At which strain along [1-100] under uniaxial stress the transverse strain of Ti2CN (R-3m) comes to 0.555 %, within 0.070 %, is settled here by calculations with GFN1-xTB in tblite 0.8.0. Within this work, runs are possible at -2.4, -1.2, +1.2 and +2.4 % and at no other settings.

A first run is made at -1.2 % and gives 0.352 %. It is known that a crystal that is stretched in one direction usually shrinks across it. With the present value too low, the next run therefore uses -2.4 %, which yields 0.713 %. Between the neighbouring settings -2.4 % and -1.2 %, the results bracket the target of 0.555 % without either falling inside the tolerance. The search therefore finds no suitable setting. Closest is -2.4 %, which gives 0.713 %, and a straight line between the two results meets the target at about -1.9 %.